The question is at which share of Ti replaced by Sn the volume per atom of TiO2 (P6_222) reaches 20.9 Å³, within 0.2 Å³. We answer it with PBE calculations in CP2K. Only 0, 33.3, 66.7 and 100 % are possible settings for a run here.

Starting from 33.3 %, we obtain 21.4 Å³. This is above the target, and one run is not enough to know which way to move. At 100 % the result is 23.3 Å³.

Wrong direction. We switch to 0 % on the other side and get 20.2 Å³. The two neighbouring settings 0 % and 33.3 % give results on either side of 20.9 Å³, and both are outside the tolerance. 33.3 % is the nearer of the two, with 21.4 Å³. If we connect the two results with a straight line, it meets 20.9 Å³ at about 19 %.